We screened 17 crystals that contain tungsten for a mean nearest-neighbour distance of 2.13 Å, within 0.03 Å, by calculating one candidate at a time with MACE-MPA-0 in MACE.

The table below gives the known mean atomic mass of each candidate.

| candidate | structure | mean atomic mass (u) |
|---|---|---|
| ZrWN2 | P-6 | 76 |
| TiTaW2 | P4mm | 149 |
| NbW4Mo | C2/m | 154 |
| Zn3WN4 | Pm | 55 |
| WMo6C7 | P-6m2 | 60 |
| AlCo4W | F-43m | 74 |
| FeCo2Ni2W3 | Cmm2 | 105 |
| TiCr2WC2 | P4mm | 60 |
| CoW6Mo | P-6m2 | 157 |
| WMo | C2/m | 140 |
| WC | rock salt | 98 |
| AlGaW6 | Pm-3 | 150 |
| W7Mo | Im-3m | 173 |
| TiTaAl9W | Fmm2 | 55 |
| WSnO5 | Amm2 | 55 |
| Pt2W | I4/mmm | 191 |
| TiW2N3 | P-6m2 | 76 |

Among crystals that contain tungsten, a higher mean atomic mass had mostly gone with a larger mean nearest-neighbour distance in earlier results, and this was used to select the next candidate.

The calculation for WMo, the first candidate, yielded 2.74 Å. The value lay above the target, and the search moved to a lower mean atomic mass. The candidate Zn3WN4, with a mean atomic mass of 55 u, gave 1.90 Å. To raise the result, we selected ZrWN2, whose mean atomic mass of 76 u was higher, and obtained 2.11 Å. The search among crystals ended here, as this candidate matched the target within the tolerance.